For 9 crystals of space group P6_3mc, the density is computed one by one with CHGNet 0.3.0+D3(BJ) using the chgnet package, until a value of 4.11 g/cm³ within 0.10 g/cm³ is found.

Each candidate is listed with its mean atomic mass, which is known beforehand.

```
candidate	mean atomic mass (u)
SnS2	60.94
SiC	20.05
SnO2	50.24
ZnTe	96.49
WSeS	98.29
Hg3AsSe4I	124.39
SnSe2	92.22
ZnS	48.72
SnSeS	76.58
```

Earlier results for crystals of space group P6_3mc show that a higher mean atomic mass mostly goes with a higher density. This is used to guide the choice of candidates.

For WSeS, the first candidate, a density of 8.76 g/cm³ is calculated. Since the result is too high, a lower mean atomic mass is required. The candidate SiC (20.05 u) gives 3.24 g/cm³. Too low a value calls for a higher mean atomic mass, and ZnS, with 48.72 u, is calculated next, yielding 4.14 g/cm³. The search is ended here, since this crystal is the one sought. It was found after three runs.